The biaxial strain in the (0001) plane at which Sn4Se3S5 (P3m1) reaches a chosen mean nearest-neighbour distance

At which biaxial strain in the (0001) plane does Sn4Se3S5 (P3m1) have a mean nearest-neighbour distance of 2.5629 Å, within 0.0020 Å? To find out, we run LDA calculations in CP2K at several settings. Calculations are available only at -4.5, -3, -1.5 and 0 %, so the answer has to be chosen from among these settings.

The first run, at 0 %, gives 2.6066 Å. The result up to now is too high. It is known that stretching a crystal usually moves its atoms apart, so the setting should be changed in that sense, and we therefore try -1.5 %, obtaining 2.5910 Å.

The linear estimate from the last two runs is about -4.2 %, so the next run is at the nearest available setting, -4.5 %. It gives 2.5618 Å. That is close enough to the target, and the search is complete after three runs.

Each run mentioned above appears once in the table that follows, in the order it was done.

\begin{tabular}{lr}
\hline
strain (\%) & mean nearest-neighbour distance (Å) \\
\hline
0 & 2.6066 \\
-1.5 & 2.5910 \\
-4.5 & 2.5618 \\
\hline
\end{tabular}